**Dependence of the strain normal to the plane of Al2SbAs (R3m) on biaxial strain in the (11-20) plane**

For Al2SbAs (R3m), the biaxial strain in the (11-20) plane is sought at which the strain normal to the plane equals 2.9 %, with a tolerance of 0.3 %. The values are obtained from calculations with CHGNet 0.3.0 in the chgnet package. For this purpose, computations are limited to the values -2, -1, +1 and +2 %.

The starting point is +1 %, which gives -1.3 %. It is known that a crystal that is stretched in a plane usually gets thinner across it. As the value at this stage is too low, the search proceeds to -2 %, which gives 2.8 %. This value lies within the tolerance, and the search concludes.